Aim: the share of Cd replaced by Mg that brings the transverse speed of sound of CdTe (wurtzite) to 1.723 km/s, within 0.009 km/s. Method: PBEsol in VASP. I can run the calculations only at the following settings: 0, 25, 50, 75 and 100 %.

I begin with a run at 50 % and obtain 1.589 km/s.
The value is too low, but I do not yet know the direction. At 25 %, I obtain 1.552 km/s.
I reverse the direction and run at 75 %. It yields 1.643 km/s.
The last change was correct in direction but insufficient. The run at 100 % gives 1.718 km/s.
This is within the tolerance, so I stop here.

The following table records each of the runs above, in the order in which they were made.

| share replaced (%) | transverse speed of sound (km/s) |
|---|---|
| 50 | 1.589 |
| 25 | 1.552 |
| 75 | 1.643 |
| 100 | 1.718 |